This search identifies, among 12 crystals of space group R3m, a crystal whose formation energy equals −0.366 eV/atom within 0.040 eV/atom, calculating one candidate at a time (WC, SIESTA). The volume per atom of each candidate is known from earlier calculations, as listed below.

| candidate | volume per atom (Å³) |
|---|---|
| Ge4SnTe4S | 26.615 |
| RbIO3 | 17.908 |
| Cd2Hg5S7 | 25.740 |
| Al2AsP | 22.018 |
| Cd3Hg2SeS4 | 26.167 |
| Zr2TaNb2N5 | 11.102 |
| AlIn3P4 | 24.448 |
| Ga5Sb4As | 27.961 |
| Cd2Hg5Te7 | 35.382 |
| Cd2Hg5Se7 | 29.521 |
| GaCuO2 | 12.004 |
| MgSnTeSe | 26.809 |

For crystals of space group R3m, earlier results link a larger volume per atom mostly to a higher formation energy. This guides the selection. First, MgSnTeSe is calculated: −0.717 eV/atom. The result falls short of the target. Next is Cd2Hg5Se7, with a larger volume per atom of 29.521 Å³, which yields −0.354 eV/atom. This crystal meets the target of −0.366 eV/atom, ending the search after two runs.